# A screen of crystals of four elements for a desired formation energy

Among 12 crystals of four elements, the search is for a crystal with a formation energy of -0.944 eV/atom, within 0.090 eV/atom, and the candidates are taken one by one and calculated with PBEsol using VASP. The table below gives the mean nearest-neighbour distance of the candidates, taken from earlier calculations.

```
candidate	structure	mean nearest-neighbour distance (Å)
Rb4Al3GaO8	P-4m2	2.142
NaAgHgO2	I4mm	2.151
MnCoNi3Pt3	P-4m2	2.554
Zr2HfSiO8	R-3m	2.045
Zr2Nb2C3N	R-3m	2.253
LiVPO5	Pnma	1.634
Mg6TeSe4S	P3m1	2.558
ZrTaRuN3	P-6	2.112
Zr2HfSi3N8	P1	1.807
ZrZn4Bi2As2	P4/mmm	2.672
HfTi2Pb3O9	P-3m1	2.096
Zr2HfNbN4	R3m	2.233
```

Among crystals of four elements, a larger mean nearest-neighbour distance has mostly gone together with a higher formation energy in earlier results, which provides a guide for the search.

Starting with ZrZn4Bi2As2, the calculation gives a formation energy of -0.034 eV/atom. Since this is too high, a crystal with a smaller mean nearest-neighbour distance is taken next: Zr2Nb2C3N, with a mean nearest-neighbour distance of 2.253 Å, which gives -0.935 eV/atom. This is accordingly the crystal that the search set out to find.